Using r2SCAN in VASP, the band gap of 8 crystals of three elements is calculated one at a time until one comes to 4.279 eV, within 0.100 eV.

We already have the formation energy of each candidate from earlier calculations. I have listed them here:

| candidate | formation energy (eV/atom) |
|---|---|
| Ca3MgO4 (Pmmm) | -3.10 |
| B7P2N5 (I-4m2) | -0.67 |
| GaAgO2 (P6_3/mmc) | -1.45 |
| Be4Te3Se (P-43m) | -0.56 |
| Nb2Pb4O9 (P-3m1) | -2.03 |
| Ag2CO3 (P2_1/m) | -0.87 |
| NaAsF4 (R-3m) | -2.32 |
| GaRu3Ge2 (P6_3/mmc) | 0.02 |

What helps here is that, for crystals of three elements, earlier results show a higher formation energy mostly going with a smaller band gap. I picked candidates on that basis. The first candidate was GaAgO2, with a band gap of 1.114 eV. The result lies below the target. The next candidate was Ca3MgO4, with a lower formation energy of -3.10 eV/atom, and it gave 4.457 eV. The value is too high, so the next choice was NaAsF4, whose formation energy is higher at -2.32 eV/atom. It came out at 4.290 eV. Since that is close enough to 4.279 eV, this crystal is the one the search was meant to find, and the search ends after three runs.